### Identifying a crystal with a set minimum direct gap among crystals of space group R3m

We seek, among 13 crystals of space group R3m, a crystal whose minimum direct gap equals 1.047 eV to within 0.090 eV. Each candidate is computed in turn with PW91 in Quantum ESPRESSO 7.5. Crystal structures were relaxed beforehand with PBEsol. Below, the candidates are listed with their known mean atomic mass.

| candidate | mean atomic mass (u) |
|---|---|
| SiC | 20.0 |
| ScBN2 | 20.9 |
| MgSnSeS | 63.5 |
| InBSbP | 69.6 |
| AlInAsP | 61.9 |
| Ti2Pt2SiGe | 97.8 |
| MgPbSeS | 85.6 |
| Ga2AsP | 61.3 |
| InBN2 | 38.4 |
| TiCdAs2 | 77.5 |
| ScZnAlO4 | 28.8 |
| Al2AsP | 40.0 |
| TiCdP2 | 55.6 |

Earlier results for crystals of space group R3m indicate that those with a higher mean atomic mass mostly have a smaller minimum direct gap, which is used to guide the search.

For SiC, the first candidate, the calculated minimum direct gap is 2.990 eV.

A higher mean atomic mass is needed, and InBSbP (69.6 u) is calculated next, returning 0.652 eV.

Following a straight line through the last two results points to a mean atomic mass of roughly 61.2 u. The nearest candidate, Ga2AsP with 61.3 u, gives 0.962 eV.

Matching the target of 1.047 eV, this crystal is the one sought, found after three runs.